One of 9 crystals of three elements with a band gap of 4.9 eV, within a tolerance of 0.2 eV, is sought. The candidates are calculated in turn with LAK, using VASP 6.6.1. All calculations were performed on structures that had been relaxed with PBEsol beforehand.

The following table gives the mean atomic mass of the candidates, which is available before any calculation is made.

```
candidate          mean atomic mass (u)
CrCoGe (P6_3/mmc)                 61.19
TaVO4 (P-42_1m)                   49.31
Al4GeO8 (C2/m)                    23.73
ZrHfO4 (P2_1/m)                   55.62
AlPO4 (P3_121)                    20.33
HfTiN2 (P4/mmm)                   63.59
Mg4ZnO5 (R-3m)                    24.26
LaGe2Sn2 (P-3m1)                 104.32
Mn3Fe3Sn2 (P-6m2)                 71.22
```

The selection makes use of the observation, from earlier results for crystals of three elements, that a higher mean atomic mass is mostly accompanied by a smaller band gap.

1. For the first candidate, Mg4ZnO5, the calculation gives 4.5 eV.
2. The value is too low. The next candidate is therefore AlPO4, whose mean atomic mass is lower, at 20.33 u, and for which 6.2 eV is obtained.
3. This result is too high, so a crystal with a higher mean atomic mass is taken next: Al4GeO8, with a mean atomic mass of 23.73 u. It gives 4.9 eV.

The target of 4.9 eV is met within the tolerance, and the search among the crystals ends here.